PdTe2 (CdI2 type): setting the mean nearest-neighbour distance by biaxial strain in the (0001) plane

We want to know at what biaxial strain in the (0001) plane the mean nearest-neighbour distance of PdTe2 (CdI2 type) comes to 2.728 Å, give or take 0.002 Å. To find out, we run PBE in GPAW. Runs can only be done at the following settings: -2, -1, 0, +1 and +2 %.

We start at +1 % and get 2.739 Å.

It helps to remember that stretching a crystal usually moves its atoms apart. Our value is too high, so 0 % is the next setting on the right side, and it gives 2.729 Å.

That is close enough to 2.728 Å, and the search ends after two runs.